The target is a minimum direct gap of 1.089 eV for Al5InAs6 (P3m1), with a tolerance of 0.008 eV, and the setting to be varied is the shear strain between [1-100] and [11-20]. The calculations are done with AM05 in SIESTA. Runs can be carried out only at 0, +1.2, +2.4 and +3.6 %, so the answer has to be found among these settings.

The initial run is made at +3.6 % and gives 0.977 eV.

The search began at one of the two extreme settings, and the value obtained there was too low. This leaves only the settings on a single side as options, and +2.4 % was run next. It gave 1.036 eV.

By a linear estimate from the two most recent runs, the target lies at about +1.3 %. The calculation at the nearest available setting, +1.2 %, gives 1.089 eV.

With this result the target of 1.089 eV is met within the tolerance, and the search ends.